Calculations with PBE in VASP 6.6.1 are made, one candidate after another, to find which of 14 crystals of space group R3m reaches a mean nearest-neighbour distance of 1.8863 Å within 0.0300 Å. The following table gives the mean atomic mass of every candidate, which is available beforehand:

<table>
<tr><th>candidate</th><th>mean atomic mass (u)</th></tr>
<tr><td>Pd5SnBi</td><td>122.8</td></tr>
<tr><td>ZnCd2Hg2Te5</td><td>132.9</td></tr>
<tr><td>Ga7AsN6</td><td>46.2</td></tr>
<tr><td>Mg4CdSe5</td><td>60.4</td></tr>
<tr><td>CaTiO3</td><td>27.2</td></tr>
<tr><td>Ga6BSb4As3</td><td>81.5</td></tr>
<tr><td>TiVC</td><td>36.9</td></tr>
<tr><td>SnSb7</td><td>121.4</td></tr>
<tr><td>MgSe</td><td>51.6</td></tr>
<tr><td>Hf3Ta2Nb2N7</td><td>84.4</td></tr>
<tr><td>NaBS2</td><td>24.5</td></tr>
<tr><td>Si2Ge7Sn</td><td>68.3</td></tr>
<tr><td>AlSbAsN</td><td>59.4</td></tr>
<tr><td>MgAl2O4</td><td>20.3</td></tr>
</table>

Among crystals of space group R3m, a higher mean atomic mass has generally gone together with a larger mean nearest-neighbour distance in earlier results, and the search makes use of this. Starting with Pd5SnBi, one obtains a mean nearest-neighbour distance of 2.6861 Å. Being too high, this result points to a crystal with a lower mean atomic mass. The choice falls on TiVC (36.9 u), which yields 2.0487 Å. As the result exceeds the target, the next candidate should have a lower mean atomic mass. MgAl2O4, with 20.3 u, gives 1.8802 Å. Its value lies within the tolerance, and this crystal is accordingly the one that was sought. The search required three runs.